Which of 9 crystals of space group P-62m that contain platinum has a density of 7.825 g/cm³, within 0.300 g/cm³? We calculate the density one candidate at a time with PET-OMat-S in UPET 0.3.1.

Below, each candidate comes with its known mean atomic mass.

```
candidate  mean atomic mass (u)
YGaPt                       118
Pt6Si2Ge                    144
YInPt                       133
Pt2Si                       139
YMgPt                       103
LaPtSn                      151
YAlPt                       104
NdPtSn                      153
FePtAs                      109
```

Among crystals of space group P-62m that contain platinum, a higher mean atomic mass mostly goes with a higher density, according to earlier results. This guides which candidate we try.

The first candidate is Pt6Si2Ge, and its density comes out as 15.709 g/cm³.

The result is too high. Next comes YMgPt, whose mean atomic mass is lower at 103 u, and it yields 7.956 g/cm³.

So this crystal is the one we look for, found after two runs.